The aim here is to find the share of S replaced by Se at which HgS (Pnma) has a band gap of 1.24 eV, within 0.02 eV. The band gap was calculated with LDA in GPAW. We did not relax the structures again. They had already been relaxed with r2SCAN+D3(BJ). Only the settings 0, 25, 50, 75 and 100 % are accessible in these calculations.

At 100 %, the first calculation yields 0.74 eV. Because the first run was made at an extreme setting and its value came out too low, the search can move in one direction only. With 50 %, the result is 0.94 eV. The last step went in the right direction but not far enough, so the next run goes further, to 25 %. It gives 1.01 eV. This moved toward the target but fell short of it. Going further, to 0 %, gives 1.23 eV. This is within the tolerance of the target, and the search ends here.